# Locating the biaxial strain in the (0001) plane that yields the required minimum direct gap in W4Se3S5 (P3m1)

At which biaxial strain in the (0001) plane does the minimum direct gap of W4Se3S5 (P3m1) come to 1.24 eV, within 0.01 eV? Calculations with GFN1-xTB, run in tblite, are used to find out. The settings open to calculation are limited to -1.5, -1, -0.5 and 0 %.

The initial calculation, at -0.5 %, returns 1.16 eV.
The result falls short of the target, and a second point is needed to see which way to go. At -1.5 % the value is 1.33 eV.
On a linear estimate from the two latest runs, the target lies near -0.97 %. The nearest setting is -1 %, giving 1.25 eV.
That is close enough to the target of 1.24 eV, and the search stops after three runs.